Finding the pressure that gives YCuSO (Pmm2) a target density

At which pressure does the density of YCuSO (Pmm2) come to 5.487 g/cm³, within 0.040 g/cm³? Calculations with PBEsol in ABINIT answer the question. A run is possible at 0, 5, 10, 15 and 20 GPa, and at no setting in between or beyond.

The search begins at 0 GPa, which gives 5.013 g/cm³. Because the value is too low and pressure raises the density, the search chooses 10 GPa next. That run returns 5.470 g/cm³. The result is close enough to the target, and no further run is needed.